Goal of this search: a density of 9.291 g/cm³ for TiMo5 (P4/mmm), with a tolerance of 0.008 g/cm³. The setting varied is strain along [100] under uniaxial stress. Calculations use EAM in LAMMPS 22 Jul 2025. The choice of settings is fixed. Calculations can be done at -2, -1, 0, +1 and +2 %, and at no other values.

The first run, at −1 %, gives 9.256 g/cm³. Our value is too low. Because stretching a crystal usually lowers its density, the search moves toward −2 %. That run gives 9.295 g/cm³. Close enough. The target of 9.291 g/cm³ is reached, and the search ends after two runs.